**Finding the share of As replaced by Si that gives Mo2As3P (Cm) a target lattice parameter a**

This section searches for the share of As replaced by Si at which Mo2As3P (Cm) has a lattice parameter a of 9.005 Å, within 0.002 Å. The runs use CHGNet 0.3.0 in the chgnet package. At present, the runs are limited to 0, 5.56, 11.11 and 16.67 %.

At 0 %, the starting run gives 9.014 Å. Starting from an end of the range produced a value that was too high, so all remaining candidates lie on one side. Next in line is 5.56 %, with a result of 9.008 Å. Since the direction was right but the step too small, 16.67 % comes next, with 8.973 Å. Between 5.56 % and 16.67 % the value passes the target. A run at 11.11 %, in that range, gives 9.000 Å. No setting meets the tolerance. The target of 9.005 Å lies between the results for 5.56 % and 11.11 %, which are neighbouring settings, but neither is close enough. The closer one is 5.56 %, with 9.008 Å. A straight line between the two results reaches the target at about 7.6 %.

Below is a record of each run described so far, listed in the order in which it was carried out.

| share replaced (%) | a (Å) |
|---|---|
| 0 | 9.014 |
| 5.56 | 9.008 |
| 16.67 | 8.973 |
| 11.11 | 9.000 |